At which share of V replaced by Cr does the volume per atom of TaVC2 (P-6) come to 11.20 Å³, within 0.02 Å³? This is determined by calculations with revPBE in SIESTA. Calculations are restricted to the settings 0, 33.3, 66.7 and 100 %.

The first run, at 100 %, gives 10.77 Å³. Setting 66.7 % was chosen next. The first run, at the end of the available range, had given a value below the target, which leaves only settings on one side. The run with 66.7 % gives 10.94 Å³. The last step went the right way but not far enough. The next run, at 33.3 %, gives 11.11 Å³. A straight line through the two latest points meets the target near 16 %, so 0 % is chosen. Result: 11.20 Å³. That meets the target of 11.20 Å³ within the set tolerance, so no further runs are needed.

The runs described above are listed below in the order in which they were carried out.

```
share replaced (%)  volume per atom (Å³)
100                                10.77
66.7                               10.94
33.3                               11.11
0                                  11.20
```